Which biaxial strain in the (110) plane gives Ca2AuAs (Heusler) an in-plane stress of −1.68 GPa, within 0.30 GPa? Runs with PBEsol in GPAW are used to find it. Runs are available only at -3, -1.5, +1.5 and +3 %.

Starting at +3 %, the calculation gives 2.81 GPa.
The last result was too high. The next setting was chosen on the side indicated by a known effect. That effect is that more stretching needs more tensile stress. With +1.5 %, the value is 1.53 GPa.
The value moved toward the target but fell short. So the next run goes further, to −1.5 %. It gives −1.83 GPa.
This is within the tolerance of the target, so the search stops.